Selecting from crystals of the NiAs type by Young's modulus

We search 8 crystals of the NiAs type for a Young's modulus of 65.9 GPa, within 3.0 GPa, with one PBEsol calculation in the unnamed plane-wave code per candidate.

From earlier calculations, the candidates have the following mean nearest-neighbour distances.

| candidate | mean nearest-neighbour distance (Å) |
|---|---|
| PdSb | 2.741 |
| SiSn | 2.808 |
| AuBi | 2.872 |
| NiS | 2.340 |
| PtSb | 2.751 |
| SrO | 2.550 |
| NiSb | 2.564 |
| AlN | 2.038 |

Earlier results for crystals of the NiAs type show that those with a larger mean nearest-neighbour distance mostly have a lower Young's modulus, which guides the choice.

AuBi comes first and gives 58.5 GPa.

Since the result is too low, we turn to a smaller mean nearest-neighbour distance and take SiSn (2.808 Å). It gives 67.3 GPa.

This crystal matches the target of 65.9 GPa within tolerance and is the one sought, found after two runs.